## The density of TaWSi2C4 (P3m1) as a function of biaxial strain in the (0001) plane

At which biaxial strain in the (0001) plane does the density of TaWSi2C4 (P3m1) reach 8.257 g/cm³, within 0.010 g/cm³? We answered this with calculations using PET-OMat-S in UPET. The available runs are restricted to -2.4, -1.6, -0.8 and 0 %, and intermediate settings were not computed.

Starting at 0 %, we obtain 8.077 g/cm³. It is known that stretching a crystal usually lowers its density. As the value so far is too low, the search turned to -1.6 %, where the result was 8.251 g/cm³. With this the target of 8.257 g/cm³ is met within the tolerance, and the search is complete.